For InCoNi (P6_3/mmc), the change in volume per atom depends on the pressure. We look for the setting that gives -8.33 %, within 0.30 %, using MACE-MPA-0 in MACE. Runs can only be made at 4, 8, 12 and 16 GPa.

A first calculation at 4 GPa gives -2.58 %. The first setting tried was the outermost one available. The value it produced was too high. Only one direction is left open. The next run uses 8 GPa and returns -4.78 %.

From the last two points, a straight line predicts the target at roughly 14.5 GPa. At 16 GPa, the nearest available setting, we get -8.48 %. That value is near enough to the target, so we stop after three runs.